Picking one of the crystals of four elements by its maximum zone-centre phonon frequency without LO shift

We search 11 crystals of four elements for one with a maximum zone-centre phonon frequency without LO shift of 514.2 cm⁻¹, give or take 20.0 cm⁻¹, running MACE-MPA-0 in MACE for one candidate at a time.

The table lists the volume per atom of every candidate, taken from earlier calculations.

| candidate | structure | volume per atom (Å³) |
|---|---|---|
| SrLiNb2O6 | Cmmm | 12.8 |
| AlBSbAs | Pmm2 | 20.4 |
| MgCu2SiO4 | P-3m1 | 10.9 |
| RbYMg4As4 | P2/m | 24.9 |
| Ta4CoRuMo2 | R-3m | 15.9 |
| ScZnAuO4 | R3m | 13.0 |
| Nb2VCN2 | P-3m1 | 10.3 |
| Ba2SrZr3O9 | P-3m1 | 15.2 |
| LaTaSi2O8 | I-4m2 | 12.1 |
| Ba3ZrHf2O9 | P-3m1 | 15.1 |
| CaCd2SbP | P3m1 | 26.2 |

The choice follows a trend from earlier results: in crystals of four elements, the volume per atom and maximum zone-centre phonon frequency without LO shift mostly move in opposite directions, so a larger volume per atom points to a lower maximum zone-centre phonon frequency without LO shift. We begin the search at CaCd2SbP, which yields 194.3 cm⁻¹. Too low. We pick Ta4CoRuMo2 with a smaller volume per atom of 15.9 Å³ and obtain 231.0 cm⁻¹. Below target, so a smaller volume per atom is next: Nb2VCN2 (10.3 Å³) gives 505.1 cm⁻¹. That matches 514.2 cm⁻¹, and the search ends with this crystal after three runs.